Matching a set value of bulk modulus in a screen of crystals that contain nitrogen

The question addressed was which of 12 crystals that contain nitrogen attains a bulk modulus of 215.8 GPa, within 9.0 GPa. The bulk modulus was calculated successively for single candidates, using MACE-MPA-0 with MACE 0.3.16.

For each candidate, the volume per atom was determined in earlier calculations. These values are listed in the following table.

```json
[
  {"candidate": "ZrHf2VN4", "structure": "Cmmm", "volume per atom (Å³)": 11.2},
  {"candidate": "Hf3CrN4", "structure": "C2/m", "volume per atom (Å³)": 11.0},
  {"candidate": "Hf4C3N", "structure": "Pm-3m", "volume per atom (Å³)": 12.2},
  {"candidate": "B4PN3", "structure": "P-43m", "volume per atom (Å³)": 7.6},
  {"candidate": "AlGa3P2N2", "structure": "Cm", "volume per atom (Å³)": 15.7},
  {"candidate": "Hf2TiC2N", "structure": "P-3m1", "volume per atom (Å³)": 11.5},
  {"candidate": "ZrTa2NbN4", "structure": "P2/m", "volume per atom (Å³)": 11.3},
  {"candidate": "Si5SnN8", "structure": "Pm", "volume per atom (Å³)": 11.5},
  {"candidate": "LaNO4", "structure": "I4_1/amd", "volume per atom (Å³)": 12.7},
  {"candidate": "HfTiN", "structure": "Pmn2_1", "volume per atom (Å³)": 13.9},
  {"candidate": "Zn3WN4", "structure": "Pmc2_1", "volume per atom (Å³)": 12.9},
  {"candidate": "GaIn2As2N", "structure": "P3m1", "volume per atom (Å³)": 22.6}
]
```

Earlier results for crystals that contain nitrogen show that those with a larger volume per atom mostly have a lower bulk modulus. This is used to guide the choice of candidates.

The calculations began with AlGa3P2N2, whose bulk modulus came out as 86.5 GPa.

A result below the target was obtained, so Hf3CrN4 was selected, having a smaller volume per atom of 11.0 Å³. The calculation gave 215.7 GPa.

This crystal is therefore the one that was sought, and the search is ended.